## Finding the biaxial strain in the (110) plane that gives KCl (rock salt) a chosen in-plane stress

The biaxial strain in the (110) plane is adjusted until the in-plane stress of KCl (rock salt) lies within 0.1 GPa of 0.6 GPa. Each run uses AM05 as implemented in VASP 6.6.1. Each calculation must use one of the settings -2, -1, +1 and +2 %. Settings outside this list are not available.

Starting at -1 %, the calculation returns -0.3 GPa.

It is known that more stretching needs more tensile stress. With the current value too low, this fixes the side on which the next setting lies. The run at +2 % gave 0.6 GPa. The result meets the target of 0.6 GPa within the tolerance. No further run is needed, and the search ends after two runs.